Using VASP at the PBEsol level, we search for the pressure at which LiTaO3 (R-3c) attains a lattice parameter c of 13.4641 Å, to within 0.0200 Å. The search is restricted to the discrete settings 0, 4, 8, 12 and 16 GPa.

At 16 GPa, the first run returns 13.2834 Å. The present value is too low. Because pressure usually shortens the lattice parameters, the appropriate next setting is 8 GPa, and this yields 13.4726 Å. This value meets the target within the tolerance, and no further calculations are required. Interpolation between runs places the exact target of 13.4641 Å at approximately 8.36 GPa.